The question in this section is which of 12 crystals of space group P3m1 that contain phosphorus has a volume per atom of 22.5 Å³, to within 0.2 Å³. The volume per atom was calculated one candidate at a time with PBEsol in VASP.

Below is a table of the candidates with their mean atomic mass, which is already known.

```json
[
  {"candidate": "GaIn3As2P2", "mean atomic mass (u)": 78.25},
  {"candidate": "ScGaIn2P4", "mean atomic mass (u)": 58.53},
  {"candidate": "Al6SbAs2P3", "mean atomic mass (u)": 43.87},
  {"candidate": "AlGa2P3", "mean atomic mass (u)": 43.23},
  {"candidate": "In2BP3", "mean atomic mass (u)": 55.56},
  {"candidate": "Ga3InP4", "mean atomic mass (u)": 55.99},
  {"candidate": "GaInBiP", "mean atomic mass (u)": 106.12},
  {"candidate": "Ga2In4As5P", "mean atomic mass (u)": 83.69},
  {"candidate": "In6PN5", "mean atomic mass (u)": 65.83},
  {"candidate": "GaInAsP3", "mean atomic mass (u)": 58.73},
  {"candidate": "GaIn2P3", "mean atomic mass (u)": 65.38},
  {"candidate": "AlGa3In2P6", "mean atomic mass (u)": 54.30}
]
```

Previous results indicate that, for crystals of space group P3m1 that contain phosphorus, those with a higher mean atomic mass tend to have a larger volume per atom as well. I used this to select the candidates.

1. First, GaIn3As2P2 was calculated, and the result is 25.4 Å³.
2. As this is too high, a crystal with a lower mean atomic mass was needed, and GaInAsP3, at 58.73 u, gives 22.4 Å³.

This is close enough to 22.5 Å³ to meet the tolerance, so this crystal is the one that was wanted.